The question here is which of 10 crystals that contain aluminium has a band gap of 0.5 eV to within 0.1 eV. We calculate the band gap candidate by candidate with PBE, using VASP 6.6.1.

For reference, the table below lists the mean nearest-neighbour distance of each candidate, taken from earlier calculations.

```
candidate   structure  mean nearest-neighbour distance (Å)
ScAlP2           P3m1                                 2.43
Y3Sc4AlN8          Pm                                 2.22
YSc2AlN4           Cm                                 2.15
AlGaCdS4          I-4                                 2.32
Al2CdGeO6          R3                                 1.92
AlRu3            Immm                                 2.53
AlPt           P4/mmm                                 2.69
TiAlIr2        P4/mmm                                 2.68
Hf2MnAl2Mo       Amm2                                 2.69
YHfNbAl          Pmm2                                 3.00
```

We are guided by earlier results for crystals that contain aluminium, in which a larger mean nearest-neighbour distance mostly came with a smaller band gap.

For Y3Sc4AlN8, the first candidate, we obtain 0.3 eV.

The value lies below the target, so we move to YSc2AlN4, whose smaller mean nearest-neighbour distance of 2.15 Å should help. It gives 0.4 eV.

The result falls within the tolerance, so this is the crystal the search was after.